At which shear strain between [001] and [110] does the band gap of CdS (zinc blende) come to 2.958 eV, within 0.009 eV? This is answered with SCAN0 in VASP. The crystal structures had been relaxed with r2SCAN before these calculations. The calculations cover only the settings 0, +2.25, +4.5 and +6.75 %.

Starting at +6.75 %, the value is 2.822 eV.
The opening run used the extreme setting at one end. Its result was too low. So the search moves inward to +4.5 %. This gives 2.882 eV.
A linear estimate from the last two runs puts the target near +1.6 %. The closest available setting is +2.25 %, which gives 2.936 eV.
The value moved toward the target but did not reach it. So the next run is at 0 %, further along. It gives 2.983 eV.
Between 0 % and +2.25 % there is no further setting. The target of 2.958 eV falls between their results, but neither lies within the tolerance. So the search stops here. The closer one is +2.25 %, giving 2.936 eV. A linear estimate places the target at about +1.2 %.